Using PBEsol in VASP, we go through 10 crystals that contain zinc one at a time, looking for a volume per atom of 16.9 Å³ within 0.7 Å³. The table below gives the mean atomic mass of each candidate, which is known beforehand.

| candidate | mean atomic mass (u) |
|---|---|
| Hf4Zn3SnO12 (Im-3) | 61 |
| ZnHg2PbTe4 (Pmm2) | 148 |
| Mg2ZnCdTeSO2 (Pm) | 52 |
| Zn2Pb (antifluorite) | 113 |
| ZnCr4CoO8 (F-43m) | 33 |
| Zn5Te3Se2 (I-4m2) | 87 |
| VZn3 (Cu3Au type) | 62 |
| ZnBeS2 (I-42d) | 35 |
| ZnSiS3 (Cc) | 38 |
| Zn2InAgTe4 (I-42m) | 108 |

We can use a trend from earlier results. For crystals that contain zinc, the volume per atom is mostly larger where the mean atomic mass is higher.

We begin with Zn2InAgTe4, which gives 30.4 Å³.

Above the target, so we choose ZnSiS3, whose mean atomic mass of 38 u is lower, and obtain 20.3 Å³.

Too high, so we move to a lower mean atomic mass and try ZnCr4CoO8 (33 u), which gives 10.2 Å³.

Below the target, so we choose ZnBeS2, whose mean atomic mass of 35 u is higher, and obtain 16.5 Å³.

That matches 16.9 Å³ within the tolerance, so this crystal is our answer.